The question is at which share of Ga replaced by Al the lattice parameter a of GaInSeS (single layer) comes to 3.820 Å, within 0.001 Å. It is settled by r2SCAN calculations run in VASP 6.6.1. Possible settings: 0, 33.3, 66.7 and 100 % only.

Run one is at 66.7 % and gives 3.816 Å. The result lies below the target, so a second run at 0 % is needed to find the direction. It gives 3.821 Å.

This is within the tolerance, so the search ends. Between the runs, exactly 3.820 Å corresponds to about 13.3 %.